I searched 11 crystals of space group C222 for one with a Debye temperature of 193.7 K, allowing 20.0 K either way. The Debye temperature of each candidate came from a separate PET-MAD-S 1.6 calculation in UPET 0.3.1.

We already have the mean nearest-neighbour distance of each candidate from previous calculations. They are:

```
candidate    mean nearest-neighbour distance (Å)
Ti2TaGe6                                    2.64
AuPtSn8                                     2.82
Ca2Au3PdSi4                                 2.59
In8CuAu                                     2.75
Sr2Au3PdGe4                                 2.73
TiNb2Si6                                    2.55
Ti2NbGe6                                    2.64
Ti2VGe6                                     2.60
Ti2NbVSi8                                   2.50
HfTa2Si6                                    2.57
In6AsP5                                     2.56
```

Among crystals of space group C222, a larger mean nearest-neighbour distance has mostly gone with a lower Debye temperature in earlier results. I used that to guide the choice.

The search begins with HfTa2Si6. Its Debye temperature is 502.9 K. That is too high, so the next candidate should have a larger mean nearest-neighbour distance: Sr2Au3PdGe4, with a mean nearest-neighbour distance of 2.73 Å. It gives 201.2 K. This is close enough to the target of 193.7 K, so the search ends here, after two runs.